Finding a crystal with a target effective hole mass among crystals that contain chlorine

Among 12 crystals that contain chlorine, we look for an effective hole mass of 0.800 mₑ, within 0.040 mₑ, by computing one candidate at a time with PW91 in FLEUR MaX-R8.1. The geometries stem from an earlier relaxation at the PBEsol level. Earlier calculations give the following values of band gap for the candidates.

```
candidate   structure  band gap (eV)
CuCl         wurtzite          0.707
K4ICl3          Pm-3m          4.686
MgAg6Cl8        Fm-3m          1.144
RbCl        rock salt          5.079
BaNa4S2Cl2     P4/mmm          2.395
KTlCl2          P-3m1          3.688
Bi2SeCl2O       P-4m2          0.873
NaCl        rock salt          5.182
KPb2PCl2        P-6m2          0.323
K2BrCl         P4/mmm          4.848
KCl         rock salt          5.284
BaSnNCl           R3m          1.533
```

In earlier results for crystals that contain chlorine, crystals with a larger band gap mostly show a larger effective hole mass. The search relies on this trend. We start with NaCl and obtain an effective hole mass of 1.305 mₑ. This is too high, so we turn to a crystal with a smaller band gap: BaNa4S2Cl2, with a band gap of 2.395 eV, gives 1.374 mₑ. The result for BaNa4S2Cl2 moves away from the target, against the rule of thumb, so the band gap is not all that counts. We continue the search. Since the result is too high, the next candidate has a smaller band gap. KPb2PCl2 (0.323 eV) gives 0.615 mₑ. A straight line through the last two results puts the target at a band gap of about 0.828 eV. Of the remaining candidates, Bi2SeCl2O comes closest (0.873 eV) and gives 0.650 mₑ. A larger band gap should raise the result, so we calculate BaSnNCl, with 1.533 eV, and find 0.782 mₑ. This makes it the crystal sought, and the search stops here.